# Band gap of WO3 (ReO3 type) as a function of share of W replaced by Mo

This search seeks the share of W replaced by Mo at which the band gap of WO3 (ReO3 type) equals 0.51 eV within 0.03 eV, computed with LAK in VASP 6.6.1. The calculations use structures previously relaxed with PBEsol. Calculations are available only at 0, 33.3, 66.7 and 100 %.

The run at 0 % returns 0.99 eV.

The opening run at an extreme setting came out too high, which leaves settings on one side only. At 66.7 %, the value is 0.50 eV. With this result within tolerance, the search for 0.51 eV ends.